### Screening films that contain oxygen by work function

The question is which of 14 films that contain oxygen has a work function of 3.370 eV, within 0.080 eV. We calculate the work function one candidate at a time with PBE in the unnamed code. The mean nearest-neighbour distance for each candidate is already known from earlier calculations:

| candidate | crystal structure | film | mean nearest-neighbour distance (Å) |
|---|---|---|---|
| TiTaO4(110) | I4_1md | 4.8 Å | 1.90 |
| TiRuO4(100) | P-42_1m | 9.3 Å | 1.87 |
| Ti8Ni2O5(10-11) | – | 11 Å, Ni at the surface | 2.06 |
| CoPdO2(10-10) | R-3m | 5.8 Å | 1.87 |
| Mg2CdO3(10-10) | P-3m1 | 10.8 Å | 2.04 |
| TiVO4(010) | Pmn2_1 | 11.1 Å | 1.85 |
| Ag2O(10-10) | CdI2 type | 11.1 Å | 2.25 |
| Li2TiCoO4(010) | C2/m | 7.4 Å | 1.93 |
| VO2(100) | C2/m | 5.7 Å | 1.77 |
| IrMoO5(010) | Amm2 | 5.9 Å | 1.89 |
| TiV3O8(001) | Immm | 9.8 Å | 1.87 |
| Fe2TeO6(001) | P4_2/mnm | 4.5 Å | 1.88 |
| Na2LiRh3O6(010) | C2/m | 4.7 Å | 2.08 |
| NaFeO2(11-20) | R-3m | 7.6 Å | 1.99 |

The choice is guided by earlier results for films that contain oxygen, where a larger mean nearest-neighbour distance usually came with a smaller work function.

First up is VO2(100), with a work function of 5.090 eV. Too high. Next is NaFeO2(11-20), whose mean nearest-neighbour distance is larger at 1.99 Å, and it gives 3.359 eV. This is the crystal we were looking for, so the search stops after two runs.